The aim is to find which of 10 crystals that contain phosphorus has a volume per atom of 20.534 Å³, within 0.600 Å³. The volume per atom is calculated with r2SCAN in VASP, one candidate at a time. Known values of the mean atomic mass for the candidates:

| candidate | structure | mean atomic mass (u) |
|---|---|---|
| NiP2 | C2/c | 40.2 |
| In2CdSnAs3P | Cc | 89.6 |
| Ga6Sb2P3N | P3m1 | 64.1 |
| Ga2InBi2P | I-4m2 | 117.2 |
| Al2AsP | P-4m2 | 40.0 |
| Sc4As3P | Pm-3m | 54.4 |
| Al8In2Sb4AsP5 | Cm | 58.1 |
| MgRh6P4 | P-6m2 | 69.6 |
| Cs2Mg2SbP | P4mm | 77.9 |
| Ga2InP3 | Imm2 | 57.9 |

The choice is guided by earlier results for crystals that contain phosphorus: where the mean atomic mass is higher, the volume per atom is mostly larger as well.

The first candidate is NiP2, with a volume per atom of 14.637 Å³.

The result is too low. Next is Ga6Sb2P3N, whose mean atomic mass is higher (64.1 u), giving 21.408 Å³.

The last two results, joined by a straight line, point to a mean atomic mass of about 61.0 u. The nearest candidate left is Al8In2Sb4AsP5 (58.1 u), which gives 24.975 Å³.

The result for Al8In2Sb4AsP5 moved away from the target, against the rule of thumb, so the mean atomic mass does not decide alone. The search continues. To lower the result, Sc4As3P is chosen for its lower mean atomic mass of 54.4 u. It gives 20.167 Å³.

The result meets the target of 20.534 Å³ within tolerance, and the search ends with this crystal after four runs.